Among 16 crystals of space group P-1, a crystal with a formation energy of −2.101 eV/atom, within 0.100 eV/atom, was sought. Candidates were calculated one after another with PET-MAD-S 1.6 in UPET.

The volume per atom of each candidate was already known from earlier calculations and is listed below.

```
candidate,volume per atom (Å³)
HfPt8Mo,15.69
Sn2Sb2Te5,34.28
Li9Al4,16.84
AgPbF6,15.57
AgSiF6,12.16
Cs2SiTe4,44.74
Ca4ZrHf3Te12,31.08
AgSnF6,14.60
TaNbW2Si8,13.86
CsKAs2F12,15.32
KTlAs2F12,14.49
La3SiI5,41.61
AlAuPt2F12,12.90
Hf2NbVN4,10.85
AlCuPt2F12,12.07
TiWMoSnS8,20.50
```

Earlier results for crystals of space group P-1 showed that those with a larger volume per atom mostly had a higher formation energy, and this guided the choice of candidates.

Starting with TiWMoSnS8, the formation energy was found to be −0.821 eV/atom.

To bring the value down, the search moved to a smaller volume per atom: AlCuPt2F12, with 12.07 Å³, gave −2.093 eV/atom.

This crystal met the target within the tolerance, which concluded the search after two runs.